Using the unnamed code with HSE06, a series of runs for In (I4/mmm) was made to locate the share of In replaced by Ga that gives a lattice parameter c of 4.73 Å to within 0.03 Å. At 0, 37.5, 50, 87.5 and 100 %, and at no other setting, runs could be performed.

At 87.5 %, the initial value is 4.54 Å.

With the result too low and no direction yet known, a second calculation at 50 % gives 4.72 Å. The result meets the target of 4.73 Å within the tolerance, which ends the search.